Which of 11 films with (11-20) faces has a surface energy of 2.1 J/m², give or take 0.1 J/m²? To answer this, we calculate the surface energy of one candidate after another, using MACE-MPA-0 in MACE. Earlier calculations already give the mean nearest-neighbour distance for each candidate, as listed in the following table.

| candidate | crystal structure | film | mean nearest-neighbour distance (Å) |
|---|---|---|---|
| SrHfCO(11-20) | R3m | 6.9 Å | 2.180 |
| TiAl3Cu(11-20) | P3m1 | 4.2 Å | 2.577 |
| AlIn2Sb3(11-20) | P3m1 | 9.1 Å | 2.757 |
| SbAs(11-20) | R3m | 6.1 Å | 2.624 |
| GaP(11-20) | wurtzite | 3.9 Å | 2.310 |
| AlCo2Si2(11-20) | P-3m1 | 5.8 Å | 2.285 |
| CoCuSn2(11-20) | P-3m1 | 4.0 Å | 2.493 |
| ZnSnSb2(11-20) | R3m | 8.9 Å | 2.717 |
| Ge3C(11-20) | P-6m2 | 9.0 Å | 2.109 |
| TiSiGeC(11-20) | P3m1 | 3.6 Å | 1.985 |
| MoSiC2(11-20) | P6_3mc | 4.7 Å | 1.873 |

Since earlier results for films with (11-20) faces show that those with a larger mean nearest-neighbour distance mostly have a lower surface energy, we let the mean nearest-neighbour distance guide our choice.

As a first candidate we take SbAs(11-20), which gives 0.5 J/m². That falls short of the target, so we move to MoSiC2(11-20), which has a smaller mean nearest-neighbour distance of 1.873 Å. The calculation gives 2.1 J/m². This is the crystal we wanted, found after two runs.